The aim is to find, among 9 crystals that contain potassium, one with a mean nearest-neighbour distance of 2.193 Å (tolerance 0.040 Å). Each candidate is calculated in turn with r2SCAN in VASP 6.6.1.

Candidates with their known mean atomic mass:

```
candidate,structure,mean atomic mass (u)
KSnI2Br,Amm2,98.30
K2TaNbO6,C2,44.80
KIn6Cu4,P-6m2,89.29
K2PbP3,R-3m,63.05
KRu2BiO6,Imm2,54.62
Rb2KVO8,I-42m,32.41
K4VBiCl12,R-3m,46.76
K3NaSe2O6,P-3,32.85
KAlTeS,Pmm2,56.44
```

The choice is guided by earlier results for crystals that contain potassium, where a higher mean atomic mass mostly came with a larger mean nearest-neighbour distance.

I started with KRu2BiO6. Result: 2.072 Å. Too low, so next a crystal with a higher mean atomic mass: K2PbP3 (63.05 u), which gives 3.081 Å. From a straight-line estimate the target should lie at a mean atomic mass of about 55.63 u. Next is KAlTeS (56.44 u), giving 2.585 Å. Nothing found. Going by the data collected and the rule the search follows, the window for mean atomic mass is 54.62 u to 56.44 u, and no remaining candidate sits inside it. The nearest value came from KRu2BiO6: 2.072 Å.